Which of 9 crystals that contain cadmium has a band gap of 1.20 eV, within 0.09 eV? The band gap is calculated for one candidate at a time, with HSE06@PBE in GPAW. The input structures had been relaxed with PBEsol first. Candidates and their known mean atomic mass:

```
candidate,structure,mean atomic mass (u)
CdPbO2,P2_1/m,88
SrCd3F8,Pm-3m,48
Zn2CdHgTe4,P3m1,119
CdPtH6,R-3,39
Cd2TeS,P-4m2,96
MgCd2HgSe4,Cm,96
Al2CdS4,spinel,42
MgZnCd2O4,Cm,47
ZnBe2Cd3O6,P1,43
```

The search relies on earlier results for crystals that contain cadmium. In these, the band gap is mostly smaller where the mean atomic mass is higher.

Candidate 1 is MgCd2HgSe4. The calculated band gap is 1.44 eV.

Too high. So the next pick has a higher mean atomic mass. Zn2CdHgTe4, with 119 u, gives 1.13 eV.

The target was 1.20 eV. This crystal meets it. No further candidates are needed.